Using MACE with MACE-MPA-0, 13 crystals of space group C2/m that contain germanium are screened one at a time for a volume per atom of 16.2 Å³, within 0.6 Å³.

Each candidate's mean atomic mass is available beforehand, as listed here.

\begin{tabular}{lr}
\hline
candidate & mean atomic mass (u) \\
\hline
Y2Ge2O7 & 39.6 \\
CaHfRu4Ge4 & 91.3 \\
NbMnGe4 & 73.1 \\
Pd5Si3Ge2 & 76.2 \\
Ge3PbTe2Se2 & 104.8 \\
Ge6TeSe5 & 79.9 \\
Hf2SiGeO8 & 48.8 \\
Ga4GeO8 & 36.9 \\
Ge3Sn & 84.1 \\
ZrHf2GeO8 & 54.1 \\
In4GeO8 & 50.8 \\
Al4GeO8 & 23.7 \\
Mn2ZnNi4Ge & 60.3 \\
\hline
\end{tabular}

Among crystals of space group C2/m that contain germanium, a higher mean atomic mass has mostly gone with a larger volume per atom in earlier results, and the search uses this as a guide.

Run 1: CaHfRu4Ge4, with 17.6 Å³. Too high. Moving to a lower mean atomic mass, the next candidate is Ge3Sn (84.1 u), which gives 26.4 Å³. Contrary to the trend, Ge3Sn moves the result away from the target. The search proceeds with mean atomic mass as a rough guide only. Next, Hf2SiGeO8, picked for its lower mean atomic mass of 48.8 u because the last value was too high. It returns 10.7 Å³. On a linear estimate, the target corresponds to a mean atomic mass of about 61.2 u. Running Mn2ZnNi4Ge, the closest remaining candidate at 60.3 u, gives 12.1 Å³. With the result too low, the search moves to Pd5Si3Ge2, whose mean atomic mass is 76.2 u, a higher value. It yields 16.1 Å³. This is the crystal the search was looking for, so it ends here.